### Identification among films with (110) faces of a crystal with a given minimum direct gap

The question addressed here is which of 11 films with (110) faces reaches a minimum direct gap of 1.7 eV, with a tolerance of 0.1 eV. It is answered by calculating the minimum direct gap with PBEsol in VASP 6.6.1, candidate by candidate.

The following table lists the mean nearest-neighbour distance of the candidates, taken from previous calculations.

\begin{tabular}{lrrr}
\hline
candidate & crystal structure & film & mean nearest-neighbour distance (Å) \\
\hline
CuInS2(110) & I-42d & 7.8 Å & 2.28 \\
AgGaS2(110) & I-42d & 10.0 Å & 2.30 \\
SrSnS2(110) & – & 8 Å, Sn at the surface & 2.77 \\
NbGaO4(110) & C2/m & 3.6 Å & 1.87 \\
YN(110) & rock salt & 3.4 Å & 2.14 \\
Li2SiO3(110) & Cmc2\_1 & 9.3 Å & 1.70 \\
Pb3TeSe2(110) & P2/m & 3.8 Å & 2.81 \\
HfSnS4(110) & Imma & 7.7 Å & 2.44 \\
Li3Sb(110) & Fm-3m & 4.6 Å & 2.64 \\
Ga2InN3(110) & Cmc2\_1 & 9.9 Å & 1.94 \\
Sc3Al2N5(110) & I4/mmm & 4.3 Å & 2.05 \\
\hline
\end{tabular}

For films with (110) faces, previous results show a tendency for the minimum direct gap to be smaller where the mean nearest-neighbour distance is larger. This is used to guide the search. SrSnS2(110) is taken as the starting candidate, and its minimum direct gap is found to be 1.0 eV. With the value too low, Li3Sb(110) is chosen next for its smaller mean nearest-neighbour distance of 2.64 Å. The calculation returns 0.5 eV. For Li3Sb(110) the value moved in the wrong direction. This indicates that the mean nearest-neighbour distance does not fully determine the result, and the search goes on. With the value too low, AgGaS2(110) is chosen next for its smaller mean nearest-neighbour distance of 2.30 Å. The calculation returns 1.7 eV. This crystal therefore meets the target of 1.7 eV within the tolerance and is the one sought.